The question is at which biaxial strain in the (001) plane the minimum direct gap of CsCaI2Br (Pmmm) reaches 4.875 eV, within 0.010 eV. Calculations with HSE06@PBE in GPAW answer it. Before these calculations, the geometries were relaxed with PBEsol. Calculations are available only at -2, -1, 0, +1 and +2 %, so the answer must be chosen from these settings.

In the first run, at 0 %, the value obtained is 4.774 eV. With the value below the target and no slope available from one run, a second run is made at +2 %, giving 4.632 eV.

A linear estimate places the target at about -1.4 %. At -1 %, the nearest available setting, the result is 4.843 eV. As the previous step helped but did not suffice, the setting is moved on to -2 %. The result is 4.871 eV. The target of 4.875 eV is thereby reached within the tolerance, after four runs in total.